### Screening crystals of 5 elements for a target maximum zone-centre phonon frequency without LO shift

Task: among 11 crystals of 5 elements, find one with a maximum zone-centre phonon frequency without LO shift of 834.19 cm⁻¹, within 20.00 cm⁻¹. Method: PET-OMat-S. Program: UPET. One candidate per run. For each candidate, earlier calculations provide the bulk modulus. These values are listed below.

```
candidate      structure  bulk modulus (GPa)
MgCdCu4Sn2S8       P-42m                  63
Mg3Zn3TeSe3S2       P31m                  50
V3Co3Si2GeSn          Pm                 138
MnCuAgSiTe4          I-4                  45
Y2GaRe4GeC2         Amm2                 185
HfTiNbWN4           P2/m                 293
Zn4Si2GeSnN8          P1                 163
CaScBiTe2Se2        P2/m                  35
Y2Re4GeSnC2         Amm2                 176
BaSrMgReO6         F-43m                 128
Co2PbAs2H2O10       C2/m                  75
```

Among crystals of 5 elements, a higher bulk modulus mostly goes with a higher maximum zone-centre phonon frequency without LO shift, according to earlier results. We use this to choose the next candidate.

1. The search starts with Y2Re4GeSnC2. Result: 882.21 cm⁻¹.
2. The last result is too high, so the search moves to a lower bulk modulus. Zn4Si2GeSnN8 (163 GPa) gives 821.85 cm⁻¹.

This is the crystal we were looking for. No further candidate is needed.